# Bulk modulus of Mg2Ge (antifluorite) tuned by share of Ge replaced by Sn

Aim of this series: the share of Ge replaced by Sn giving Mg2Ge (antifluorite) a bulk modulus of 44.1 GPa within 0.5 GPa, found from runs with PBEsol in VASP. The runs were limited to 0, 25, 50, 75 and 100 %. No other settings were possible.

First run at 50 %: 47.8 GPa.

Too high. With only one point the direction was not known, so a second run followed at 100 %, giving 44.3 GPa. This result was close enough to the target of 44.1 GPa, within the tolerance, and the search was finished.